I looked for one of 15 crystals that contain gallium with a band gap of 2.47 eV within 0.09 eV, calculating the candidates one by one with G0W0@PBE in VASP. I should mention that the crystal structures were relaxed beforehand with PBEsol, not with the method used here.

We already have the mean atomic mass for all of them, as listed here.

| candidate | mean atomic mass (u) |
|---|---|
| Y2GaN3 (P3m1) | 48.3 |
| Ga2In2AsP3 (Pm) | 67.1 |
| AlGaIn2N4 (P-42m) | 47.8 |
| AlGa3S6 (R3) | 42.9 |
| Ga2InP3 (P3m1) | 57.9 |
| LiGaO2 (R-3m) | 27.2 |
| Al2GaInSb4 (I-42m) | 90.7 |
| ScGaCu2O4 (P-3m1) | 38.2 |
| Ga2SeS (Pmn2_1) | 62.6 |
| Ga3InP4 (Cm) | 56.0 |
| CaScGaC2 (P-4m2) | 35.8 |
| Al2GaInN4 (I-4) | 36.8 |
| GaInCu2O4 (P2/m) | 47.0 |
| MgGaSe2I (P2/m) | 75.8 |
| GaBAs2 (P-4m2) | 57.6 |

Within crystals that contain gallium, earlier results point to a smaller band gap for those with a higher mean atomic mass in most cases, so I used that as a guide. For LiGaO2, the first candidate, the band gap came out as 6.15 eV. That is too high, so the next candidate had a higher mean atomic mass: MgGaSe2I, at 75.8 u. It gave 1.29 eV. A linear estimate from the last two points suggests a mean atomic mass of roughly 64.0 u. The closest remaining candidate is Ga2SeS at 62.6 u, which gave 2.51 eV. This crystal fits the target, so no further candidates needed checking.